Which strain along [0001] under uniaxial stress brings the transverse strain of TiCo2 (P6_3/mmc) to -0.310 %, within 0.060 %? Calculations with MEAM in LAMMPS can answer this. The available settings are limited to -2, -1, +1 and +2 %, so the answer has to be taken from among these.

At -1 %, the calculation gives 0.290 %. At this point the result is too high. It is known that a crystal that is stretched in one direction usually shrinks across it, so the search moves to +1 %. This gives -0.277 %. This agrees with -0.310 % within the tolerance, so no further runs are needed.